This search sought the share of Ca replaced by Cd giving CaCO3 (Pnma) a band gap of 3.43 eV, within 0.10 eV. All runs used r2SCAN with VASP 6.6.1. Runs were possible only at 0, 25, 50, 75 and 100 %.

At 75 %, the first run gave 3.72 eV. Since the result was too high and the direction was not yet known, a run at 50 % was added. It returned 4.44 eV.

The result moved away from the target. A run on the other side, at 100 %, gave 3.39 eV. The result fell inside the tolerance, so no further runs were made. The search took three runs. An interpolation between the runs placed an exact value of 3.43 eV at about 97.0 %.